Which of 11 crystals that contain lanthanum has a maximum zone-centre phonon frequency without LO shift of 300.50 cm⁻¹ within 20.00 cm⁻¹? The maximum zone-centre phonon frequency without LO shift is calculated with PBE in VASP, one candidate at a time.

Values of bulk modulus for all candidates, taken from earlier calculations, are as follows.

```
candidate  structure  bulk modulus (GPa)
LaSb2As3       P-6m2               59.57
Ba2LaNbO6      Fm-3m              122.64
LaAlO3          R-3c              180.41
LaAl3Ni         I4mm               85.38
LaSc3          Fm-3m               45.87
NaLaPI        P4/mmm               40.59
NaLaZr2O6     P4/mmm              157.06
LaZn       CsCl type               47.24
LaIn2Sn       P4/mmm               51.75
La2PN         P4/mmm               86.48
Li2LaAl      Heusler               40.48
```

Earlier results for crystals that contain lanthanum show that those with a higher bulk modulus mostly have a higher maximum zone-centre phonon frequency without LO shift, which guides the choice.

The first candidate, LaSb2As3, gives 168.77 cm⁻¹. Too low. The next candidate has a higher bulk modulus: LaAl3Ni, at 85.38 GPa, gives 306.25 cm⁻¹. This crystal matches the target of 300.50 cm⁻¹ within tolerance and is the one sought, found after two runs.